The question is which of 14 films that contain cobalt has a net spin moment per atom of 0.92 μB, within 0.07 μB. The net spin moment per atom is calculated for one candidate at a time with r2SCAN in the unnamed plane-wave code. Before these calculations, all structures had been relaxed with PBEsol.

Here are the values of density of states near the Fermi level for the candidates, all from earlier calculations:

```
candidate        crystal structure                     film  DOS within 0.2 eV of the Fermi level (states/eV per atom)
CoRu(001)                        –  12 Å, Ru at the surface                                                      1.258
Co2Rh(10-10)                 P-3m1                    8.9 Å                                                      0.914
CoAg(11-20)                WC type                    8.0 Å                                                      0.675
ThCo2Si2(100)               I4/mmm                    8.0 Å                                                      0.514
FeCoB2(100)                  I-4m2                    5.8 Å                                                      0.540
Fe2CoNiB2(110)                Fmm2                    3.6 Å                                                      0.548
Zn4CoNiPt2(110)                  –   9 Å, Co at the surface                                                      0.320
Al6CoNiRu4(010)               Cmmm                    6.2 Å                                                      0.532
In2CoNi(110)                P4/mmm                    4.4 Å                                                      0.576
FeCo(001)                        –   8 Å, Fe at the surface                                                      0.558
MnCo2Si(110)               Heusler                    7.9 Å                                                      0.467
FeCoNi(010)                   Imm2                    8.8 Å                                                      0.897
Co5Si3Ge2(101)              P4/mmm                   10.8 Å                                                      0.436
TaCo2Cu(11-20)                P3m1                    8.0 Å                                                      0.907
```

In earlier results for films that contain cobalt, those with a higher density of states near the Fermi level have mostly had a larger net spin moment per atom as well, and this guides the choice here. The search begins with Co2Rh(10-10), for which the net spin moment per atom is 1.49 μB. As the result lies above the target, the search continues with CoAg(11-20), where the density of states near the Fermi level is lower at 0.675 states/eV per atom, and obtains 0.92 μB. That matches the target of 0.92 μB, and the search ends after two runs.